Question: which strain along [0001] under uniaxial stress gives ZnSnO3 (R3c) a maximum zone-centre phonon frequency without LO shift of 665.98 cm⁻¹, within 0.50 cm⁻¹? It is answered by runs with PBEsol in the unnamed plane-wave code. Only the following settings are available: 0, +0.75, +1.5 and +2.25 %.

The first run, at 0 %, gives 668.58 cm⁻¹.

At the outermost setting the value was already too high. The remaining settings therefore all lie on one side, and +0.75 % comes next, giving 665.66 cm⁻¹.

This is within the tolerance, so the search ends here.

Between the runs, an interpolation gives about +0.668 % for exactly 665.98 cm⁻¹.